At which thickness of a hydrogen-capped film with (11-20) faces does the ionisation energy of Ge (P6_3/mmc) come to 4.93 eV, within 0.05 eV? Calculations with PBEsol in Quantum ESPRESSO answer this. Runs are available only at the following settings: 4, 6, 8 and 10 Å.

The first run, at 10 Å, gives 4.46 eV. The search started at one end of the range of settings. That first value was too low, so the search has to head the other way. Trying 6 Å gives 4.95 eV. This result is close enough to the target of 4.93 eV, and the search stops after two runs.